**Matching a required elastic constant C33 within crystals of space group P-3m1 that contain germanium**

Among 9 crystals of space group P-3m1 that contain germanium, a crystal with an elastic constant C33 of 135 GPa (tolerance 10 GPa) is sought. Candidates are calculated one after the other with SevenNet-l3i5 using SevenNet. The volume per atom of each candidate is known from earlier calculations and is listed in the following table.

| candidate | volume per atom (Å³) |
|---|---|
| Ge2SnTeSe2 | 25.96 |
| Ni2Ge3 | 14.67 |
| Sr2ReGeO6 | 13.75 |
| CdGe2Te3 | 27.63 |
| Ge2SnS3 | 21.80 |
| Sr2TiGeO6 | 13.63 |
| CuAu2Ge3 | 18.71 |
| Al2Co9Ge | 11.41 |
| Al2Ni9Ge | 11.29 |

For crystals of space group P-3m1 that contain germanium, a lower elastic constant C33 has mostly been found together with a larger volume per atom in earlier results, and candidates are chosen on this basis.

A first calculation is made for Ge2SnTeSe2, giving 76 GPa. The value falls short of the target. Next, Ge2SnS3 is chosen for its smaller volume per atom (21.80 Å³), and 79 GPa is obtained. As the value lies below the target, CuAu2Ge3 is selected, having a smaller volume per atom of 18.71 Å³. It gives 144 GPa. The crystal looked for is thus identified, its result matching the target of 135 GPa.